This section searches 14 crystals that contain gallium for a band gap of 0.69 eV, within 0.09 eV. Each candidate is calculated in turn with vdW-DF2 in SIESTA 5.4.2. These calculations start from structures relaxed with PBE.

For every candidate, the mean atomic mass is already known. It is given in the table below.

```
candidate	structure	mean atomic mass (u)
Al2GaBN4	Pm	23.82
ZnGa4CdO8	F-43m	41.76
Al2GaBSb4	Pm	77.69
Al5GaSb6	Cm	77.93
Ga2InB3N6	P3m1	30.89
LaGa2BiO6	P-3m1	58.33
AlGaIn2O6	R3	42.23
ScGaIn2O6	R3	44.03
Ga2PN	P3m1	46.11
GaNi2As	Pmn2_1	65.51
LuGaIn2O6	R3	57.03
Al3GaSbAs2P	Amm2	56.66
Al2Ga2BiAs3	Pm	78.39
GaInO3	R-3	46.51
```

Among crystals that contain gallium, a higher mean atomic mass mostly goes with a smaller band gap. The search uses this to pick candidates.

GaNi2As is calculated first. It gives 0.00 eV. The result is too low. So the search turns to a lower mean atomic mass. The choice is Al3GaSbAs2P, at 56.66 u. Its result is 0.74 eV. The target of 0.69 eV is reached within the tolerance. This crystal is the answer, found after two runs.